Which share of P replaced by Ge brings the maximum gap near the Fermi level of GaP (zinc blende) to 0.75 eV? We accept results within 0.04 eV. Each run is done with CP2K at the PBE level. The crystal structures were relaxed beforehand with PBEsol. Only the settings 0, 6.25, 12.5 and 25 % are available for runs.

The first run, at 0 %, gives 1.61 eV. Run one sat at the edge of the available settings. The value it gave was too high. So the search can only move one way from here. Next up is 12.5 %, which gives 1.03 eV. We moved in the right direction but fell short. So we go on to 25 %. The result is 0.77 eV. That is within the tolerance of the target. The search ends here.